### Search over strain along [0001] under uniaxial stress for a target volume per atom in Al5BPN5 (P3m1)

This search looks for the strain along [0001] under uniaxial stress at which Al5BPN5 (P3m1) has a volume per atom of 10.612 Å³, within 0.010 Å³. Each run uses LDA in VASP. Runs are available only at 0, +0.8, +1.6 and +2.4 %.

Run one is at +2.4 % and gives 10.755 Å³. The last result was too high. The next setting was chosen on the side indicated by a known effect. That effect is that stretching a crystal usually gives it more volume. With +1.6 %, the value is 10.697 Å³.

The last two runs, joined by a straight line, point to about +0.43 %. The next run is at +0.8 %, the nearest setting. It gives 10.640 Å³. The result is closer but not yet there. A run further on, at 0 %, gives 10.586 Å³. No setting meets the target of 10.612 Å³. The two neighbouring settings 0 % and +0.8 % give results on either side of it. Both miss the tolerance. The best available setting is 0 %, which gives 10.586 Å³. Linear interpolation puts the target near +0.39 %.